Among 12 crystals that contain beryllium, we look for a Debye temperature of 446 K, within 30 K. One candidate at a time, PBE calculations in GPAW 26.7.0 give the Debye temperature.

We start from the mean atomic mass, already known for all candidates:

| candidate | structure | mean atomic mass (u) |
|---|---|---|
| BeGeAs2 | I-42d | 57.9 |
| Be2HgTe2Se | I-4m2 | 92.1 |
| BeCd2Te2Se | P3m1 | 94.7 |
| MgZnBeTe3 | P3m1 | 80.2 |
| ZnBe5 | P6/mmm | 18.4 |
| BePdF6 | R-3 | 28.7 |
| ZrBe5 | P6/mmm | 22.7 |
| HfBe5 | P6/mmm | 37.3 |
| BeCd2Se2S | Imm2 | 70.6 |
| NaBeAs | P6_3/mmc | 35.6 |
| Be2SiGeAs4 | I-4 | 52.3 |
| ZnBeHgTe3 | P3m1 | 109.6 |

We choose candidates using a trend from earlier results for crystals that contain beryllium: where the mean atomic mass is higher, the Debye temperature is mostly lower.

The first candidate is BeCd2Te2Se, and its Debye temperature comes out as 197 K. This is too low, so we move to a crystal with a lower mean atomic mass: BeGeAs2, with 57.9 u. It gives 398 K. Fitting a straight line to the last two results gives about 49.1 u for the mean atomic mass. The closest candidate left is Be2SiGeAs4 (52.3 u), which yields 428 K. This is the crystal we look for, and no further candidates are needed.